Search among crystals of space group Imm2 that contain tungsten for a specified mean nearest-neighbour distance

Among 9 crystals of space group Imm2 that contain tungsten, one is sought whose mean nearest-neighbour distance equals 2.704 Å to within 0.006 Å. Calculations with PBEsol in GPAW are made for a single candidate at a time. For each candidate, the mean atomic mass is available in advance, as follows.

```
candidate  mean atomic mass (u)
W3MoC4                     86.9
TaW3Si7Ge                  83.5
Mg2CdWTe6                 111.0
W5Si9Ge                    83.0
W3MoSi7Ge                  76.4
VW3Si7Ge                   72.6
NbW3Si7Ge                  76.1
ZrHfCr2W2                 123.6
NbWMo2                    117.2
```

For crystals of space group Imm2 that contain tungsten, previous results indicate that the mean nearest-neighbour distance is mostly larger where the mean atomic mass is higher, and the search makes use of this.

A first calculation, for NbW3Si7Ge, returns 2.618 Å. The result lies below the target. The next choice, W3MoC4, has a higher mean atomic mass of 86.9 u and gives 2.185 Å. Contrary to expectation, W3MoC4 takes the value further from the target, which shows that the mean atomic mass does not determine everything. The search goes on. Since the result is below the target, ZrHfCr2W2 is chosen next for its higher mean atomic mass of 123.6 u. Its result is 2.708 Å. With this the search is complete after three runs: this is the crystal required.